Lattice parameter b of Ti2SiGe (Pmmm) as a function of pressure

Target: a lattice parameter b of 3.7264 Å for Ti2SiGe (Pmmm), within 0.0040 Å. Variable: pressure. Method: PBEsol in VASP. The calculations can be done at 0, 5, 10 and 20 GPa and at no other setting.

The search begins at 0 GPa, with a result of 3.7694 Å. Because pressure usually shortens the lattice parameters and the current value is too high, the next setting to try is 10 GPa. This yields 3.7259 Å.

This lies within the tolerance. The search ends. Exactly 3.7264 Å lies at roughly 9.89 GPa, by interpolation between the runs.